Screening crystals that contain germanium by formation energy

The task: find, among 14 crystals that contain germanium, a crystal whose formation energy equals -1.1569 eV/atom to within 0.1000 eV/atom. PBE calculations in Quantum ESPRESSO handle one candidate at a time. Earlier calculations supply the mean nearest-neighbour distance for all candidates. We list them in the table below.

| candidate | structure | mean nearest-neighbour distance (Å) |
|---|---|---|
| CuGePF | P4/mmm | 2.2317 |
| NiPd2PtGe2 | P-4m2 | 2.4641 |
| Ba3Al3Si2GeH3 | R3 | 2.1566 |
| Zr3SiGe2O12 | P2 | 1.7784 |
| Hf2TiGeO8 | Pmmm | 1.9822 |
| RbRu2Ge2 | Fddd | 2.6155 |
| Zn3GeO4 | P3m1 | 2.0172 |
| YCoGe5 | P4/mmm | 2.6411 |
| In2CdGe2 | I4_1/amd | 2.8901 |
| Si3GeO8 | P3m1 | 1.6241 |
| Zr2Hf2Ni7Ge6 | Fmmm | 2.5417 |
| Ag2GePbSe4 | I-4 | 2.5583 |
| TiGe2 | Fddd | 2.6416 |
| SiGeSn2 | C2/m | 2.5546 |

We let earlier results guide the choice: for crystals that contain germanium, the formation energy is mostly higher where the mean nearest-neighbour distance is larger.

First we compute Zr2Hf2Ni7Ge6 and find a formation energy of -0.5965 eV/atom. Too high, so we turn to a smaller mean nearest-neighbour distance and pick CuGePF (2.2317 Å). The result is -0.5362 eV/atom. The rule of thumb fails for CuGePF: its result moves away from the target. The mean nearest-neighbour distance is not all that counts, and the search continues. We need a smaller mean nearest-neighbour distance and take Zn3GeO4, with 2.0172 Å. It returns -1.2027 eV/atom. The result satisfies the target -1.1569 eV/atom, so the search ends here. It takes three runs.